Which of 9 films with (100) faces that contain oxygen has a minimum direct gap of 2.8 eV, within 0.1 eV? I calculated the minimum direct gap with r2SCAN+rVV10 in the unnamed code, one candidate at a time. I started from earlier calculations, which provide the mean nearest-neighbour distance of every candidate, as listed below.

| candidate | crystal structure | film | mean nearest-neighbour distance (Å) |
|---|---|---|---|
| Sr2Ca2BiSbO(100) | I4mm | 9.5 Å | 2.72 |
| ZrTiO4(100) | Pmma | 5.8 Å | 1.92 |
| BaSrCa2Sb2O(100) | I4mm | 9.6 Å | 2.74 |
| Ca2PtO4(100) | Pbam | 8.6 Å | 2.08 |
| HfTiO4(100) | C2/m | 15.4 Å | 1.94 |
| Ca4P2O(100) | I4/mmm | 9.0 Å | 2.52 |
| LaZnPO(100) | P4/nmm | 10.0 Å | 2.34 |
| KLaTiO4(100) | P4/nmm | 3.8 Å | 2.06 |
| Sr3SiO(100) | Pnma | 3.5 Å | 2.57 |

To pick the next candidate, I leaned on a pattern seen in earlier results for films with (100) faces that contain oxygen: where the mean nearest-neighbour distance is larger, the minimum direct gap is mostly smaller.

The search opens with ZrTiO4(100), whose minimum direct gap turns out to be 3.0 eV.

The result is above the target, so I picked HfTiO4(100), whose mean nearest-neighbour distance is larger at 1.94 Å. It gives 2.9 eV.

That meets the target of 2.8 eV, so this crystal is the one.